# Finding the biaxial strain in the (0001) plane that gives PtSb (NiAs type) the wanted strain normal to the plane

To find out which biaxial strain in the (0001) plane brought the strain normal to the plane of PtSb (NiAs type) to 1.98 % (within 0.20 %), I did a series of calculations in UPET with PET-OMAD-S. Only the settings -2, -1, +1 and +2 % were available for runs, so I could not check anything in between.

The first run, at -1 %, gave 0.94 %.

Since a crystal that is stretched in a plane usually gets thinner across it and the current value was too low, the next run went to -2 %. That run gave 2.00 %.

Since that was close enough to 1.98 %, no further runs were needed.

Interpolating between the runs, exactly 1.98 % would have been reached at about -1.98 %.